**Finding the biaxial strain in the (001) plane that gives Sn2SeS3 (P2_1/m) a target minimum direct gap**

We ask at which biaxial strain in the (001) plane the minimum direct gap of Sn2SeS3 (P2_1/m) reaches 0.80 eV, within 0.01 eV, and answer with PBE+D3(BJ) calculations in VASP. Runs are available at -2.25, -1.5, -0.75 and 0 % and at no other setting.

Our first run uses -0.75 % and returns 0.92 eV. The result is too high. One point does not fix the direction, so we test 0 %, which yields 0.96 eV. This step goes in the wrong direction. We switch to -1.5 %, on the opposite side, and obtain 0.80 eV. That meets the target of 0.80 eV within the tolerance, and the search stops after three runs.